Consider 8 crystals that contain nitrogen. Using PW91 in SIESTA, we calculate the density candidate by candidate until one reaches 6.90 g/cm³ within 0.30 g/cm³. For each candidate we already know the mean atomic mass, as shown in the following table.

```
candidate         mean atomic mass (u)
Si2N2O (Cmc2_1)                     20
AlIn2BN4 (I-4)                      40
Li2MnN2 (P-3m1)                     19
Zr4CN3 (P4/mmm)                     52
HfWMo2N2 (P4mm)                     97
MgSiN2 (I-42d)                      20
Al2InAsN2 (P3m1)                    45
ZrHfCN (P2/m)                       74
```

Earlier results for crystals that contain nitrogen show that those with a higher mean atomic mass mostly have a higher density, and we use this to guide the choice among the candidates.

The search opens with Si2N2O, whose density is 2.74 g/cm³.

We are below the target and therefore move to a higher mean atomic mass. For Zr4CN3, at 52 u, we find 6.99 g/cm³.

This is the crystal we were looking for, and it took two runs to find it.